We want the mean nearest-neighbour distance of In2O3 (R-3c) to be 2.1347 Å, within 0.0007 Å. The question is which biaxial strain in the (11-20) plane gives this. Calculations with PET-OMat-S+D3(BJ) in UPET answer it. The allowed settings are -1, 0, +1 and +2 %. We cannot run a calculation at any other setting.

The first run is at +2 %. It gives 2.1492 Å. The value so far is too high. We know that stretching a crystal usually moves its atoms apart. So the next setting is +1 %, on the side this points to. It gives 2.1473 Å. We moved in the right direction but fell short. We go on to −1 %. The result is 2.1343 Å. This is within the tolerance, so the search ends. For exactly 2.1347 Å, interpolation between the runs gives about −0.94 %.